For ScIn3O6 (R3) I look for the share of In replaced by Ga that brings the lattice parameter a to 5.028 Å within 0.020 Å. The runs are LDA calculations done in VASP. I can only run calculations at the following settings: 0, 33.3, 66.7 and 100 %.

A first calculation at 0 % yields 5.417 Å. I began at an extreme setting, and the value came out too high. That leaves the settings on a single side, and of these I take 66.7 % next. The result is 5.175 Å.

The direction was right but the step too short. At 100 %, further on, the result is 5.039 Å. The result falls inside the tolerance, and I stop the search at this point.

All runs mentioned above appear in the following table in the order of their making.

```
share replaced (%)  a (Å)
0                   5.417
66.7                5.175
100                 5.039
```